We want the density of SiGe (Amm2) to be 3.859 g/cm³, within 0.010 g/cm³, and vary the biaxial strain in the (100) plane to get there. The calculations use PBE in GPAW. Only the following settings can be run: -1.2, 0, +1.2 and +2.4 %.

We start at 0 % and obtain 3.785 g/cm³. Current value: too low. Because stretching a crystal usually lowers its density, the search moves toward -1.2 %. Result: 3.855 g/cm³. The result falls within the tolerance. No further runs are needed.